Which of 11 crystals of three elements has a volume per atom of 9.63 Å³, within 0.40 Å³? The volume per atom is calculated for one candidate at a time, with PET-OMat-S in UPET.

The mean atomic mass is known for all candidates. It is listed below.

```
candidate                 mean atomic mass (u)
GePbC (P3m1)                             97.28
Ag12Sn3Sb (Pmm2)                        110.77
Co2Ni4Pd (R-3m)                          65.58
KTiH3 (cubic perovskite)                 18.00
Ga3Sb2As (P3m1)                          87.94
AlNi6Pd (P4/mmm)                         60.70
YH3O3 (P6_3/m)                           19.99
Nb2GeS (Imm2)                            72.63
HfPdGe (half-Heusler)                   119.18
LuB2C2 (P4/mbm)                          44.12
AlCuSn (I4mm)                            69.75
```

We choose candidates using a trend in earlier results for crystals of three elements. In these, the volume per atom is mostly larger when the mean atomic mass is higher.

The search begins with GePbC. Its volume per atom is 20.55 Å³. Since the value is too high, we move to a lower mean atomic mass. The candidate is LuB2C2 (44.12 u), which gives 9.73 Å³. The value fits the target within the tolerance. The search ends after two runs.